Using VASP with PBE, we calculate the band gap of 8 crystals of space group I-4m2 that contain arsenic one by one until one comes to 1.235 eV, within 0.050 eV. The crystal structures had been relaxed with PBEsol before these calculations.

The following table gives the known mean atomic mass for all candidates.

\begin{tabular}{lr}
\hline
candidate & mean atomic mass (u) \\
\hline
Al2GaAs3 & 58.08 \\
Al2BAs3 & 48.26 \\
Ga2BAs3 & 62.50 \\
SrNiCuAs2 & 71.94 \\
AlGa4As3P2 & 59.26 \\
Ba2Mn3As2O2 & 69.04 \\
In2BAs3 & 77.54 \\
KMnIrAs2 & 87.22 \\
\hline
\end{tabular}

For crystals of space group I-4m2 that contain arsenic, earlier results link a higher mean atomic mass to a smaller band gap in most cases. Candidates are picked with this in mind. First, KMnIrAs2: the result is 0.000 eV. To raise the value, the next candidate has a lower mean atomic mass. This is AlGa4As3P2 at 59.26 u, giving 1.268 eV. That meets the target of 1.235 eV within the tolerance. The search ends here, after two runs.